# Search over strain along [11-20] under uniaxial stress for a target mean nearest-neighbour distance of Mn2CoAgSb2 (R3m)

At which strain along [11-20] under uniaxial stress does the mean nearest-neighbour distance of Mn2CoAgSb2 (R3m) reach 2.5378 Å, within 0.0005 Å? PBE calculations in VASP 6.6.1 answer this. The entries for this crystal cover -3, -2, -1 and 0 % and no other settings.

The search begins at -2 % with a result of 2.5309 Å. The last result is too low. As stretching a crystal usually moves its atoms apart, the next candidate is 0 %, whose run gives 2.5379 Å. This value is close enough to 2.5378 Å, so no further runs are needed. Total: two runs. By interpolation between runs, 2.5378 Å corresponds to roughly -0.03 %.